## Finding a target maximum zone-centre phonon frequency without LO shift among crystals of three elements

The question is which of these 16 crystals of three elements has a maximum zone-centre phonon frequency without LO shift of 674.1 cm⁻¹, within 30.0 cm⁻¹. The maximum zone-centre phonon frequency without LO shift is calculated with PBEsol in CP2K 2026.2, one candidate at a time. For each candidate the mean atomic mass is already available, as listed here.

```json
[
  {"candidate": "SiSn3O8 (R-3)", "mean atomic mass (u)": 42.7},
  {"candidate": "Sr3ZnO (Pm-3m)", "mean atomic mass (u)": 68.8},
  {"candidate": "LaTlSe2 (R-3m)", "mean atomic mass (u)": 125.3},
  {"candidate": "SnSiO4 (Cmmm)", "mean atomic mass (u)": 35.1},
  {"candidate": "VCoSn (half-Heusler)", "mean atomic mass (u)": 76.2},
  {"candidate": "HfSiC2 (P3m1)", "mean atomic mass (u)": 57.6},
  {"candidate": "RbBrO3 (R3m)", "mean atomic mass (u)": 42.7},
  {"candidate": "SiGe3C2 (P3m1)", "mean atomic mass (u)": 45.0},
  {"candidate": "KPb2Br5 (I4/mcm)", "mean atomic mass (u)": 106.6},
  {"candidate": "SrPbO3 (cubic perovskite)", "mean atomic mass (u)": 68.6},
  {"candidate": "TiPdGe (half-Heusler)", "mean atomic mass (u)": 75.6},
  {"candidate": "TaNbN2 (P-6m2)", "mean atomic mass (u)": 75.5},
  {"candidate": "CsSrH3 (cubic perovskite)", "mean atomic mass (u)": 44.7},
  {"candidate": "Hf2SN2 (P6_3/mmc)", "mean atomic mass (u)": 83.4},
  {"candidate": "VMoSi (half-Heusler)", "mean atomic mass (u)": 58.3},
  {"candidate": "HfRuSi (half-Heusler)", "mean atomic mass (u)": 102.5}
]
```

Earlier results for crystals of three elements show that those with a higher mean atomic mass mostly have a lower maximum zone-centre phonon frequency without LO shift. That guides the choice of the next candidate. For VCoSn, the first candidate, the result is 258.1 cm⁻¹. The result is below the target, so I moved to a crystal with a lower mean atomic mass, namely SiSn3O8 at 42.7 u. It gives 690.9 cm⁻¹. With this result inside the tolerance, the search is complete after two runs.